## Finding the biaxial strain in the (0001) plane that gives WMo3S8 (P-6m2) a chosen minimum direct gap

Using PBE+D3(BJ) in VASP, we will search for the biaxial strain in the (0001) plane at which the minimum direct gap of WMo3S8 (P-6m2) comes to 1.646 eV, allowing a deviation of 0.020 eV. Keep in mind that runs can only be done at the following settings: -2, -1, 0, +1 and +2 %.

Our first try is at 0 %, and it gives 1.577 eV. Too low so far. One run is not enough to tell the direction, so the next calculation is at +1 %, giving 1.462 eV. A straight line through the last two runs reaches the target at about -0.6 %. The nearest available setting is -1 %, which gives 1.700 eV. Since -1 % and 0 % are neighbouring settings and their results lie on opposite sides of 1.646 eV, there is nothing in between to try, and neither result is within the tolerance. The best we can report is -1 %, with 1.700 eV. Linear interpolation between the two gives about -0.6 % as the point where the target would be reached.